Finding the biaxial strain in the (0001) plane that gives Sb (R-3m) a chosen volume per atom

We seek the biaxial strain in the (0001) plane at which Sb (R-3m) has a volume per atom of 30.41 Å³, to within 0.05 Å³. The answer comes from PBEsol calculations run in the unnamed code. The accessible settings are limited to -2, -1, 0, +1 and +2 %.

The search begins at +1 %, which yields 30.15 Å³. Because stretching a crystal usually gives it more volume, the search can respond to a value that is too low in a definite way. It continues with +2 %. That run gives 30.43 Å³. This meets the target of 30.41 Å³ within the tolerance. Two runs were needed in total. An interpolation between the runs places the exact value of 30.41 Å³ near +1.93 %.